### Screening crystals that contain germanium by mean nearest-neighbour distance

This search goes through 10 crystals that contain germanium for a mean nearest-neighbour distance of 1.78 Å, within 0.01 Å. r2SCAN calculations in GPAW treat one candidate at a time.

Each candidate's mean atomic mass, known beforehand, is given below.

| candidate | mean atomic mass (u) |
|---|---|
| HfTaGe2 (P4/mmm) | 126.17 |
| Pt2Ru2Si3Ge (Pm) | 93.65 |
| SiGe2 (Pm) | 57.78 |
| Pd2Pt2Si3Ge (Pm) | 94.99 |
| TaSiGe (P3_212) | 93.89 |
| TiTaSi2Ge2 (F222) | 71.71 |
| Ta2Mo2Si5Ge3 (Amm2) | 76.01 |
| Ti3Co3Si2Ge (P-6) | 49.91 |
| SiGeSn2O8 (I-4) | 38.84 |
| SiGe (P-6m2) | 50.36 |

The choice is guided by earlier results for crystals that contain germanium: where the mean atomic mass is higher, the mean nearest-neighbour distance is mostly larger as well.

Starting with TaSiGe gives 2.61 Å. Since the value is too high, SiGeSn2O8 is tried next for its lower mean atomic mass of 38.84 u. It gives 1.78 Å. That matches 1.78 Å within the tolerance. The search stops after two runs.